# Results of the maximum zone-centre phonon frequency without LO shift search over crystals of space group R-3m

Which of the 13 crystals of space group R-3m has a maximum zone-centre phonon frequency without LO shift of 609.0 cm⁻¹, give or take 20.0 cm⁻¹? I checked one candidate at a time with PET-MAD-S 1.6 calculations in UPET 0.3.1. Here is the mean nearest-neighbour distance for each candidate, taken from earlier calculations:

| candidate | mean nearest-neighbour distance (Å) |
|---|---|
| Sc4C3 | 2.1912 |
| Pb4SeS3 | 3.0055 |
| SrZrN2 | 2.3674 |
| ZnGeSe2 | 2.7069 |
| Al2CS | 2.1999 |
| ZnHgSe2 | 2.7200 |
| HgPbS2 | 2.8439 |
| Ag4AsBr | 2.6569 |
| Mg2SeS | 2.6632 |
| KYF4 | 2.2975 |
| CdSn3S4 | 2.8485 |
| AlPd3Pb2 | 2.7494 |
| NaYF4 | 2.2573 |

For crystals of space group R-3m, previous results suggest that the mean nearest-neighbour distance and the maximum zone-centre phonon frequency without LO shift mostly move in opposite directions. Candidates with a larger mean nearest-neighbour distance should therefore have a lower maximum zone-centre phonon frequency without LO shift, and I chose on that basis.

First up was Al2CS, with a result of 566.0 cm⁻¹. Since the result was too low, I moved to a crystal with a smaller mean nearest-neighbour distance, Sc4C3 (2.1912 Å), and got 612.7 cm⁻¹. This one fits, and the search ended after two runs.